Calculations with PBEsol in VASP were used to determine at which pressure the lattice parameter c of TiSnPb2O6 (P4/mmm) came to 7.9035 Å, within 0.0090 Å. Runs were possible at 0, 5, 10 and 15 GPa and at no intermediate or further settings.

Starting at 0 GPa, the first result was 7.9666 Å. The result up to this point had been too high. As pressure usually shortens the lattice parameters, 5 GPa lay on the side that should correct this, and it gave 7.8989 Å.

That value was close enough to 7.9035 Å, and no further runs were made. In total the search took two runs. Interpolating between the runs, exactly 7.9035 Å would have been reached at about 4.66 GPa.